Problem: which of 12 crystals of space group P3m1 has an elastic constant C12 of 130.48 GPa, within 5.00 GPa? The elastic constant C12 is calculated for one candidate at a time with MACE-MPA-0 in MACE 0.3.16.

Before starting, we collect the mean nearest-neighbour distance of each candidate from earlier calculations in a table.

| candidate | mean nearest-neighbour distance (Å) |
|---|---|
| FeMoSbP | 2.4196 |
| ZrHfTiN3 | 2.2210 |
| Cu5AuI6 | 2.6406 |
| Mg2Zn3CdSe6 | 2.5338 |
| AlGa3SbAs3 | 2.5131 |
| Cu4Te2SeS | 2.3943 |
| TiNb2SiC4 | 2.0032 |
| TiNbN2 | 1.9576 |
| Hf3Ta3Al2C4 | 2.3380 |
| HfTa2NbAl2Co6 | 2.5053 |
| Al2CoNi | 2.4494 |
| Al5Ga5As2C6 | 2.0637 |

Since earlier results for crystals of space group P3m1 show that a larger mean nearest-neighbour distance mostly comes with a lower elastic constant C12, the mean nearest-neighbour distance serves as a guide.

For Cu4Te2SeS, the first candidate, the result is 48.62 GPa. Too low, then. Next is Al5Ga5As2C6, whose mean nearest-neighbour distance of 2.0637 Å is smaller, and it yields 93.69 GPa. To bring the value up, the next candidate has a smaller mean nearest-neighbour distance: TiNbN2 (1.9576 Å). It returns 201.03 GPa. Drawing a straight line through the last two points suggests a mean nearest-neighbour distance of roughly 2.0273 Å. We take TiNb2SiC4, with 2.0032 Å, and obtain 132.67 GPa. This is the crystal we were looking for, so the search ends.